This entry finds the share of Te replaced by Se at which the maximum zone-centre vibration frequency of Cd3HgTe3S (R3m) reaches 341 cm⁻¹, within 1 cm⁻¹. Calculations with Stillinger-Weber in LAMMPS 22 Jul 2025 supply each value. Runs are possible at 0, 33.3, 66.7 and 100 % only.

At 66.7 %, the first calculation gives 339 cm⁻¹.
The result lies below the target. A second run at 33.3 % shows the direction and gives 336 cm⁻¹.
The last two runs, joined by a straight line, point to about 89 %. The search takes 100 %, the nearest available, and obtains 345 cm⁻¹.
Between the neighbouring settings 66.7 % and 100 % the result passes 341 cm⁻¹, yet neither setting reaches the tolerance. The search reports 66.7 % as the closest, with 339 cm⁻¹, and estimates from a straight line that the target lies at about 78 %.